Calculations with rev-vdW-DF2 in Quantum ESPRESSO 7.5 are used to find the share of Te replaced by Se at which the volume per atom of Bi2Sb2Te3S3 (Cm) equals 29.20 Å³ to within 0.10 Å³. The search is confined to 0, 16.7, 66.7, 83.3 and 100 %, since runs are possible at these settings only.

At 83.3 %, the first calculation yields 27.06 Å³. Too low. With one point the trend is unknown, so 66.7 % is tried next, giving 27.51 Å³.

By a linear estimate the target lies at about 4 %. The nearest setting, 0 %, is run next and gives 29.16 Å³. This is within tolerance of the target, and the search ends.